## Solving for the pressure at which YIn3 (Cu3Au type) reaches a target lattice parameter a

The target is a lattice parameter a of 4.519 Å for YIn3 (Cu3Au type), within 0.008 Å. The setting to vary is the pressure. Each run uses PET-OMAD-S in UPET. Only the following settings can be computed: 0, 2, 4, 6 and 8 GPa.

The first run is at 0 GPa. It gives 4.563 Å.
The value so far is too high. We know that pressure usually shortens the lattice parameters. The next setting is therefore 4 GPa. It gives 4.477 Å.
The linear estimate from the last two runs is about 2.0 GPa. We run the nearest setting, 2 GPa. The result is 4.517 Å.
This matches the target of 4.519 Å within the tolerance. The search ends after three runs.